The target is a band gap of 2.23 eV, within 0.10 eV. There are 8 crystals of space group P4/mmm that contain oxygen to choose from. Each is calculated in turn with r2SCAN in GPAW.

We start from known values of the formation energy. Earlier calculations give them for all candidates, as listed below.

| candidate | formation energy (eV/atom) |
|---|---|
| NbAlPb2O6 | -2.3403 |
| Ba2Zr3SnO9 | -3.2222 |
| Ba2SO | -2.3428 |
| Ba3TiSn2O9 | -2.7552 |
| Ba3HfTi2O9 | -3.4440 |
| Sr2ZrRuO6 | -2.7783 |
| Sr3Zr2HfO9 | -3.5761 |
| Pt2SeO | 0.3475 |

Among crystals of space group P4/mmm that contain oxygen, a higher formation energy mostly goes with a smaller band gap. This follows from earlier results and guides the search.

1. The first candidate is Sr3Zr2HfO9. Its band gap comes out at 3.99 eV.
2. Since the value is too high, we move to a higher formation energy. The candidate is NbAlPb2O6 (-2.3403 eV/atom), which gives 1.21 eV.
3. A straight line through the last two points suggests a formation energy of about -2.7937 eV/atom. The candidate left that comes nearest is Sr2ZrRuO6, with -2.7783 eV/atom. It gives 0.00 eV.
4. Against the rule of thumb, Sr2ZrRuO6 gives a value further from the target. The formation energy does not tell the whole story. We continue. Since the value is too low, we move to a lower formation energy. The candidate is Ba3HfTi2O9 (-3.4440 eV/atom), which gives 2.17 eV.

This matches the target of 2.23 eV. The search stops with this crystal.